Searching films with (10-10) faces that contain oxygen for a wanted work function

The task: among 13 films with (10-10) faces that contain oxygen, find one with a work function of 4.591 eV, within 0.090 eV. Each candidate takes a PBEsol calculation in the unnamed plane-wave code, run one after another. We start from the mean nearest-neighbour distance values of the candidates, which come from earlier calculations:

```
candidate          crystal structure                     film  mean nearest-neighbour distance (Å)
MgCdO2(10-10)                   R-3m                    4.5 Å                               2.0017
GaCuO2(10-10)                   R-3m                    4.3 Å                               1.8299
NaCr2Ag3O4(10-10)                  –  10 Å, Na at the surface                               2.0326
CdCoO2(10-10)                   R-3m                    4.4 Å                               1.9662
Mn2ZnO6(10-10)                 P-31m                   12.4 Å                               1.7645
Hf2CO(10-10)                    R-3m                    4.7 Å                               2.1159
CrAg2O2(10-10)                 P-3m1                    5.0 Å                               2.0092
Ti6NO(10-10)                   P-31c                    8.9 Å                               2.0262
Y2CO(10-10)                     R-3m                    5.0 Å                               2.2180
ZrO(10-10)                     P-62m                   16.7 Å                               2.1702
Mg3NiO4(10-10)                     –  12 Å, Ni at the surface                               1.9462
Cr2CuAg3O4(10-10)                  –  10 Å, Cu at the surface                               2.0131
AlAgO2(10-10)                   R-3m                    4.2 Å                               1.9082
```

We can use a trend from earlier results: in films with (10-10) faces that contain oxygen, a larger mean nearest-neighbour distance usually comes with a smaller work function. Starting with Y2CO(10-10), we get a work function of 3.376 eV. This lies below the target. A crystal with a smaller mean nearest-neighbour distance comes next, namely Hf2CO(10-10) (2.1159 Å), and the result is 3.855 eV. From the last two results, a linear estimate gives a mean nearest-neighbour distance of about 1.9590 Å. We take CdCoO2(10-10), the nearest remaining crystal at 1.9662 Å, and get 4.631 eV. This is the crystal we were looking for.